**Tuning the density of Ge3Sn (P6_3mc) by varying the strain along [0001] under uniaxial stress**

Goal: the strain along [0001] under uniaxial stress at which Ge3Sn (P6_3mc) has a density of 5.40 g/cm³, within 0.01 g/cm³. Calculations with LDA in VASP 6.6.1. The settings are limited to -3, -1.5, 0, +1.5 and +3 %.

The first setting, 0 %, gives 5.51 g/cm³. Stretching a crystal usually lowers its density. With the value too high, this points to +1.5 %, which gives 5.46 g/cm³. The last two points, joined by a straight line, give about +3.3 %. Closest available is +3 %, giving 5.41 g/cm³. The target of 5.40 g/cm³ is met within tolerance, so the search stops here.